Si (diamond): setting the maximum zone-centre phonon frequency without LO shift by strain along [111] under uniaxial stress

Goal: find the strain along [111] under uniaxial stress at which Si (diamond) has a maximum zone-centre phonon frequency without LO shift of 521.8 cm⁻¹ within 0.7 cm⁻¹, using PBEsol calculations in VASP 6.6.1. Runs are possible only at -3, -2, -1 and 0 %.

First run: 0 %, giving 508.3 cm⁻¹.

Too low: that was the outcome of the first run, made at the end of the available range. With the search now confined to one side, -1 % is tried next and gives 514.0 cm⁻¹.

A straight line through the last two runs reaches the target at about -2.4 %. The nearest available setting, -2 %, gives 519.1 cm⁻¹.

Moving further in the same direction, a run at -3 % yields 521.7 cm⁻¹.

This falls within the tolerance, so the search for 521.8 cm⁻¹ ends with four runs.